Target for this search: a change in volume per atom of 1.5 %, within 0.3 %, among 15 cerium-doped crystals. Candidates are calculated in turn with PBEsol in VASP 6.6.1.

Earlier calculations already provide distance to the site's neighbours for all candidates, summarised in this table.

| candidate | crystal structure | defect | mean distance to neighbours (Å) |
|---|---|---|---|
| Si2GeN4 | Cc | Ce-doped, cell of 28 atoms | 2.20 |
| TiN | rock salt | Ce-doped, cell of 32 atoms | 2.26 |
| LaSn3 | Cu3Au type | Ce-doped, cell of 32 atoms | 3.31 |
| BaTiO3 | Amm2 | Ce-doped, cell of 30 atoms | 2.72 |
| Si5GeN8 | I-4 | Ce-doped, cell of 28 atoms | 2.20 |
| SrTiO3 | cubic perovskite | Ce-doped, cell of 40 atoms | 2.12 |
| Sc2AlInO6 | R3 | Ce-doped, cell of 40 atoms | 2.30 |
| Al3GaO6 | R3 | Ce-doped, cell of 40 atoms | 2.32 |
| Sn3N4 | Fd-3m | Ce-doped, cell of 28 atoms | 2.31 |
| In2O3 | R-3c | Ce-doped, cell of 30 atoms | 2.30 |
| Al2O3 | R-3c | Ce-doped, cell of 40 atoms | 2.31 |
| Al3InO6 | R3 | Ce-doped, cell of 40 atoms | 2.25 |
| MoN | P6_3/mmc | Ce-doped, cell of 32 atoms | 2.34 |
| Cs2YAgCl6 | Fm-3m | Ce-doped, cell of 40 atoms | 2.70 |
| In3BiO6 | R3 | Ce-doped, cell of 30 atoms | 2.30 |

For cerium-doped crystals, earlier results indicate that change in volume per atom mostly falls where distance to the site's neighbours is larger. The search uses this to pick candidates.

The first candidate is Ce-doped Si2GeN4, with a change in volume per atom of 6.0 %.

Since the result is too high, Ce-doped BaTiO3 is chosen next for its larger distance to the site's neighbours of 2.72 Å, and it gives −2.4 %.

Joining the last two results by a straight line gives a distance to the site's neighbours of about 2.48 Å. Ce-doped MoN, with 2.34 Å, is nearest among those left and yields 2.9 %.

Since the result is above the target, Ce-doped Cs2YAgCl6 is chosen next for its larger distance to the site's neighbours of 2.70 Å. Its result is 1.4 %.

Being within the tolerance, this crystal concludes the search.